The task is to find which of 11 crystals that contain tantalum has a longitudinal speed of sound of 5.286 km/s, within 0.050 km/s. The longitudinal speed of sound is calculated for one candidate at a time with PET-OMat-S in UPET.

We already have the mean atomic mass for all candidates, as listed here.

```
candidate    structure  mean atomic mass (u)
Ta3NbNi8          P3m1                    92
TaNb         CsCl type                   137
TaSiC2          P6_3mc                    58
TaWCN             P3m1                    98
TaMnAlCo         F-43m                    80
TaCo4Ir2W         Amm2                   123
Ta3NbCo8           R3m                    92
TaFeRu2        Heusler                   110
Ti2TaWN2          P4mm                    81
Ta2Nb2CrWN6        P-6                    72
TiTaN2           P-3m1                    64
```

In earlier results for crystals that contain tantalum, the longitudinal speed of sound has mostly been lower where the mean atomic mass is higher, so the mean atomic mass serves as a guide for picking candidates.

The first candidate is TaNb, and its longitudinal speed of sound comes out as 4.021 km/s.

Since the value is too low, we pick TaWCN, whose mean atomic mass is lower at 98 u. The calculation gives 6.380 km/s.

A straight line through the last two results puts the target at a mean atomic mass of about 116 u. Of the candidates left, TaFeRu2 comes nearest (110 u), and it gives 5.267 km/s.

This crystal therefore meets the target of 5.286 km/s, and the search is complete after three runs.